**In search of the right strain along [110] under uniaxial stress: the density of AlGa4Co5 (P4/mmm)**

Using r2SCAN+rVV10 in the unnamed plane-wave code, I looked for the strain along [110] under uniaxial stress at which the density of AlGa4Co5 (P4/mmm) equals 8.833 g/cm³ to within 0.006 g/cm³. The settings available to me were limited to -1.5, -0.75, 0, +0.75 and +1.5 %.

At 0 %, the result is 8.783 g/cm³.

So far the value was too low. It is well established that stretching a crystal usually lowers its density, so the next setting to try was -1.5 %, and it gave 8.837 g/cm³. Since this is within the tolerance, there was no need for another run.